The task is to find the thickness of a film with (11-20) faces at which ZrZnN2 (P3m1) has an electron affinity of 2.00 eV, to within 0.02 eV. Each run uses r2SCAN+rVV10 in the unnamed code. Runs can only be done at 4.9, 6.5, 8.2 and 9.8 Å. Nothing in between is available.

We start at 8.2 Å and obtain 2.05 eV. This is too high, and a single run does not show which way to go. A second run at 9.8 Å gives 2.00 eV. The target of 2.00 eV is met within the tolerance, and the search finishes after two runs.